The search varies the pressure until the volume per atom of MgZnSe2 (R-3m) matches 19.802 Å³ within 0.020 Å³, using PBE in GPAW. Runs are possible at 0, 0.5, 1 and 1.5 GPa only.

The first run, at 0.5 GPa, gives 19.955 Å³.

The current value is too high. It is known that pressure lowers the volume per atom. This points the search to 1 GPa, and the run there gives 19.811 Å³. The value falls within the tolerance of the target, which ends the search.